Calculations with PBE, performed in GPAW 26.7.0, are used to determine the biaxial strain in the (001) plane at which SnPbSeS (Pmm2) attains a minimum optical phonon frequency of 44.08 cm⁻¹, to within 0.60 cm⁻¹. The set of settings at which calculations were possible is limited to -2.25, -1.5, -0.75 and 0 %.

A first run is made at 0 %, giving 19.61 cm⁻¹. A value that is too low at an extreme setting leaves only one direction open. Accordingly, -0.75 % was examined next, and it gave 34.21 cm⁻¹. A straight line through the preceding two runs meets the target at approximately -1.26 %. Since -1.5 % is the nearest setting available, the calculation is made there, giving 42.42 cm⁻¹. The last step moved the value in the right direction but not far enough, so the next calculation goes further, to -2.25 %. It gives 43.91 cm⁻¹. The result is therefore within the tolerance, and the search concludes.